Here is how I searched the 9 crystals of four elements for one with a formation energy of −1.9882 eV/atom, to within 0.1000 eV/atom. Each formation energy was calculated separately with r2SCAN in VASP. From earlier calculations, the mean nearest-neighbour distance of each candidate is already known, as the table below shows.

| candidate | mean nearest-neighbour distance (Å) |
|---|---|
| ScAl2InN4 (Pm) | 1.942 |
| Al3GaCd2S8 (C2) | 2.299 |
| FeCoRuGe (F-43m) | 2.535 |
| Li3LaBiP (P3m1) | 2.737 |
| InBi2BrO4 (P4/mmm) | 2.392 |
| Cs2SiCl2F4 (I4/mmm) | 2.177 |
| TiTaW5Mo (R3m) | 2.724 |
| ZrHfSi2O8 (Pmmm) | 1.891 |
| ZrHfTi2N4 (Cccm) | 2.179 |

In earlier results for crystals of four elements, the ones with a larger mean nearest-neighbour distance mostly have a higher formation energy too, so I picked candidates with that in mind.

To begin with I took Cs2SiCl2F4, which gave −2.8770 eV/atom.

This was too low, which called for a larger mean nearest-neighbour distance. I chose InBi2BrO4 at 2.392 Å, and the result was −1.4998 eV/atom.

From a straight line through the last two results I estimated a mean nearest-neighbour distance of about 2.316 Å, and Al3GaCd2S8, at 2.299 Å, was the closest one still untried. Its result was −1.0892 eV/atom.

Contrary to the rule of thumb, Al3GaCd2S8 took the value further from the target, which shows that the mean nearest-neighbour distance does not decide everything. The search went on nonetheless. To bring the value down, the next candidate needed a smaller mean nearest-neighbour distance, so I took ZrHfTi2N4 (2.179 Å), which gave −1.9516 eV/atom.

That matches −1.9882 eV/atom, so this crystal is the one the search was after.